# Adjusting biaxial strain in the (001) plane to obtain a given minimum direct gap for Zn2GaPN4 (I-4)

Using the unnamed code with HSE06, I determine at which biaxial strain in the (001) plane the minimum direct gap of Zn2GaPN4 (I-4) is 4.29 eV, to within 0.01 eV. I can run the calculations only at the following settings: 0, +1, +2 and +3 %.

I begin with a run at 0 % and obtain 4.41 eV. The first run, at the extreme end of the available settings, gave a result that was too high, so only the settings on one side of it remain. I continue with +2 %, which gives 4.30 eV. With this the target is met, and I close the search after two runs.